Finding the shear strain between [100] and [010] that gives NiPS3 (C2/m) a chosen minimum direct gap

Using VASP with PBE+D3(BJ), we search for the shear strain between [100] and [010] at which the minimum direct gap of NiPS3 (C2/m) equals 0.74 eV to within 0.01 eV. Only the following settings can be computed: 0, +2.25, +4.5 and +6.75 %.

We begin at +2.25 %, which gives 0.71 eV.

That lies below the target. To see which direction helps, we add a run at 0 %, and obtain 0.74 eV.

That lies close enough to the target of 0.74 eV, and the search is complete after two runs.